Determination of the biaxial strain in the (001) plane at which TiO2 (Fd-3m) attains a target band gap

The biaxial strain in the (001) plane at which the band gap of TiO2 (Fd-3m) reaches 3.36 eV, within 0.01 eV, was sought by calculations at the PBE level with Quantum ESPRESSO 7.5. The geometries used were obtained from a preceding relaxation with LDA. Only the settings 0, +0.75, +1.5 and +2.25 % can be used for the runs.

The starting point was 0 %, for which 3.43 eV was found. A value above the target was obtained in the first run, which used a setting at one end of the range. The search is therefore continued on the one remaining side, with +0.75 %. The result is 3.40 eV. Drawing a straight line through the last two points yields about +1.75 % for the target. The next run was therefore performed at +1.5 %, giving 3.36 eV. The target of 3.36 eV is thus met within the tolerance, and the search is ended after three runs.